Using PBE in Quantum ESPRESSO, the band gap of 10 crystals that contain oxygen is calculated one candidate at a time until one lies within 0.2 eV of 2.5 eV. The known mean atomic mass of the candidates is as follows.

```
candidate,structure,mean atomic mass (u)
MgZnMo2O8,P2,34.1
BaCu2O2,I4_1/amd,59.3
LiSiNO,Pca2_1,16.3
NbGaO4,Pmc2_1,37.8
MgHf2CdO6,R3,59.0
Mg3Zn4CdO8,Pm,35.9
MgCO3,Pnma,16.9
CaSn2PbO6,Amm2,58.1
Ag3NO4,P-43n,50.2
HfTi2MoO8,P422,41.5
```

The choice is guided by earlier results for crystals that contain oxygen, in which a higher mean atomic mass mostly coincides with a smaller band gap. A first calculation for Mg3Zn4CdO8 gives 1.4 eV. Being below the target, this calls for a lower mean atomic mass. MgZnMo2O8, at 34.1 u, gives 2.4 eV. This crystal meets the target of 2.5 eV within the tolerance, and the search stops.